Al2SbP (R3m): finding the biaxial strain in the (0001) plane that gives a wanted band gap

At what biaxial strain in the (0001) plane does the band gap of Al2SbP (R3m) reach 0.992 eV, within 0.003 eV? Calculations with LAK in VASP 6.6.1 were used to find out. Bear in mind that we can only look at -1.2, 0, +1.2 and +2.4 %, since those are the settings for which runs can be done here.

Starting from 0 %, the first result is 0.985 eV.

The value is below the target. With only one point the direction is not yet known, so we tried -1.2 % next and got 0.992 eV. This is within the tolerance of the target, so the search stops here after two runs.